# Finding the biaxial strain in the (0001) plane that gives Cd2SeS (P3m1) a chosen volume per atom

We asked at which biaxial strain in the (0001) plane the volume per atom of Cd2SeS (P3m1) reaches 27.125 Å³, to within 0.030 Å³, and answered this with PBEsol calculations in VASP. Only the settings 0, +0.75, +1.5 and +2.25 % are accessible in these calculations.

The first run, at 0 %, gives 26.484 Å³. At this point the value is too low. It is known that stretching a crystal usually gives it more volume. Following this, we chose +1.5 %, which gives 26.906 Å³.

The linear estimate based on the last two runs is about +2.28 %. At +2.25 %, the nearest setting available, the result is 27.110 Å³. This is within the tolerance, so the search is complete.